The question is which of 11 films that contain silicon has an ionisation energy of 9.71 eV, to within 0.20 eV. To answer it, we calculate the ionisation energy candidate by candidate, using HSE06@PBE in GPAW 26.7.0. A different method, PBE, was used earlier to relax the crystal structures. Before we start, it helps to look at the band gap of each candidate. These values come from earlier calculations:

```
candidate       crystal structure                    film  band gap (eV)
LiSiNO(100)                Pca2_1                   7.9 Å            4.9
SiSnSeO3(100)                   –  9 Å, Se at the surface            0.9
SiC(10-10)                 P6_3mc        10.7 Å, H-capped            3.6
MgSiO3(11-20)                 R-3                   9.6 Å            5.3
Si2SO3(001)                     –   7 Å, S at the surface            4.1
SiSe2(110)                  I-42d                   6.3 Å            2.8
HfSiC2(11-20)                 R3m                   6.6 Å            1.6
Mg4SiGe(11-20)               R-3m                   9.0 Å            0.9
MgSiN2(11-20)                P3m1                   6.2 Å            3.1
Si3Sn(100)                   Fmm2         8.1 Å, H-capped            1.7
SiGeO4(110)                C222_1                  10.1 Å            5.7
```

Earlier results tell us something useful about films that contain silicon: when the band gap is larger, the ionisation energy is mostly higher as well. This guides which candidate we pick. The first candidate is MgSiO3(11-20), which gives 8.06 eV. To bring the value up, we go to a crystal with a larger band gap: SiGeO4(110), at 5.7 eV. This gives 9.75 eV. We have found our crystal, so the search is finished.